Which of 9 crystals that contain scandium has a shear modulus of 142.7 GPa, within 2.0 GPa? The shear modulus was calculated with PET-OMAD-S in UPET, one candidate at a time. The table lists the formation energy of the candidates, as obtained in earlier calculations.

```
candidate	formation energy (eV/atom)
ScGa2In3N6 (Cm)	-0.45
YSc3Sb4 (R-3m)	-1.04
YSc2In2N5 (R-3m)	-1.12
ScIr (CsCl type)	-1.01
ScZr3B2C4 (Amm2)	-0.71
YScInN3 (Cmmm)	-1.20
LaSc3N4 (Cmmm)	-1.66
Sc7InN8 (Cmmm)	-1.80
ScHfRu2 (P4/mmm)	-0.69
```

For crystals that contain scandium, previous calculations suggest a simple rule: where the formation energy is higher, the shear modulus is mostly lower. The next candidate is picked accordingly.

First in line is ScIr. Its shear modulus is 64.0 GPa.

The value falls short, which points to a crystal with a lower formation energy. Next is Sc7InN8 (-1.80 eV/atom), giving 142.9 GPa.

That settles it. This crystal is the one looked for, after two runs in total.